The task is to find a crystal with a maximum zone-centre phonon frequency without LO shift of 265.7 cm⁻¹, within 30.0 cm⁻¹, among 13 crystals of space group Pa-3. The maximum zone-centre phonon frequency without LO shift of each candidate is computed separately with r2SCAN in the unnamed code. Known values of the mean atomic mass for the candidates are as follows.

```
candidate	mean atomic mass (u)
MgO2	18.8
InSb	118.3
InN	64.4
CdO2	48.1
MgH2	8.8
GaAs	72.3
RuS2	55.1
SiO2	20.0
InAs	94.9
HgO2	77.5
PtSb2	146.2
GeN2	33.5
InP	72.9
```

Earlier results for crystals of space group Pa-3 show that those with a higher mean atomic mass mostly have a lower maximum zone-centre phonon frequency without LO shift. This guides the choice of the next candidate.

The first run concerns GeN2 and gives 983.7 cm⁻¹. The value exceeds the target, so the choice moves to a higher mean atomic mass. InSb (118.3 u) gives 168.5 cm⁻¹. The line through the two most recent results reaches the target near a mean atomic mass of 108.2 u. We take InAs (94.9 u) and obtain 214.6 cm⁻¹. Linear estimate from the last two points: a mean atomic mass of about 69.0 u. The closest remaining candidate is GaAs, at 72.3 u, which gives 253.5 cm⁻¹. This is the required crystal. The search took four runs.